### Searching crystals that contain aluminium for a chosen effective electron mass

The task: find, among 10 crystals that contain aluminium, a crystal whose effective electron mass is 0.25 mₑ, within 0.02 mₑ. Each candidate gets its own PBE+D3 calculation in CP2K 2026.2.

The next table collects the minimum direct gap for each candidate, as found in earlier calculations.

```
candidate,minimum direct gap (eV)
AlGa2InS6 (R3),0.95
AlBAsN (P-6m2),0.85
AlGa2InS6 (Cm),1.22
Al3SbAs2 (I-4m2),1.14
Li2AlGaO4 (C2/m),4.88
AlGaInAs3 (Cm),0.40
MgAl2N2 (R-3m),1.68
Al2CuAgS4 (I-4),1.67
AlIn3SbP3 (R3m),0.32
K2NaAlF6 (Fm-3m),6.90
```

The choice follows a trend seen in earlier results for crystals that contain aluminium. Those with a larger minimum direct gap mostly have a larger effective electron mass.

Our first choice, Li2AlGaO4, yields 0.47 mₑ. That is too high, so we turn to a crystal with a smaller minimum direct gap: MgAl2N2, with 1.68 eV. It gives 0.30 mₑ. We fit a straight line to the last two results and read off a minimum direct gap of about 0.74 eV. Next is AlBAsN, whose minimum direct gap of 0.85 eV is closest. It gives 0.24 mₑ. So this is the crystal we want. The search takes three runs in total.